One at a time, 11 films with (001) faces that contain nitrogen are examined with PBEsol in the unnamed plane-wave code to find a crystal whose electron affinity comes to 3.8 eV, within 0.1 eV.

The table below lists the candidates together with their mean nearest-neighbour distance, as obtained in earlier calculations.

```
candidate         crystal structure                     film  mean nearest-neighbour distance (Å)
Sr2NF(001)                    Fd-3m                    5.3 Å                                 2.46
ScN(001)                  rock salt                    6.7 Å                                 2.18
GeN2(001)                      Pa-3                   11.7 Å                                 1.62
BeInN(001)                     Cmce                    7.5 Å                                 1.83
YSc2N3(001)                    Immm                    9.8 Å                                 2.15
Ca2VN3(001)                    C2/c                   17.2 Å                                 1.97
Sr10N5Cl2F3(001)                  –  13 Å, Cl at the surface                                 2.56
SiGeN2O(001)                   P2_1                   14.4 Å                                 1.70
Ca2PN3(001)                    Cmce                   11.2 Å                                 1.87
Sr10Br2N5F3(001)                  –  13 Å, Br at the surface                                 2.57
AlN(001)                  rock salt                   10.1 Å                                 2.01
```

Among films with (001) faces that contain nitrogen, previous calculations indicate that a larger mean nearest-neighbour distance usually goes with a smaller electron affinity. This trend informs which candidate to examine next.

1. Beginning with AlN(001), the electron affinity is found to be 1.4 eV.
2. With the value below the target, GeN2(001) is chosen for its smaller mean nearest-neighbour distance of 1.62 Å. Its result is 3.8 eV.

This crystal is therefore the one sought, and the search ends here.